Finding the pressure for a set mean nearest-neighbour distance in CaHfAl2O6 (Imm2)

Runs with PBEsol in GPAW determine the pressure at which CaHfAl2O6 (Imm2) has a mean nearest-neighbour distance of 1.915 Å, within 0.002 Å. Runs are possible at 0, 3, 6, 9 and 12 GPa only.

The initial setting is 0 GPa, and the result is 1.940 Å. The value so far is too high. Since pressure usually brings the atoms closer together, the search moves to 6 GPa, which gives 1.922 Å. A straight line through the two latest results meets the target near 8.3 GPa. The closest available setting is 9 GPa, which gives 1.914 Å. This meets the target of 1.915 Å within the tolerance, so no further run follows.

For reference, the table lists each run in the order in which it was performed.

| pressure (GPa) | mean nearest-neighbour distance (Å) |
|---|---|
| 0 | 1.940 |
| 6 | 1.922 |
| 9 | 1.914 |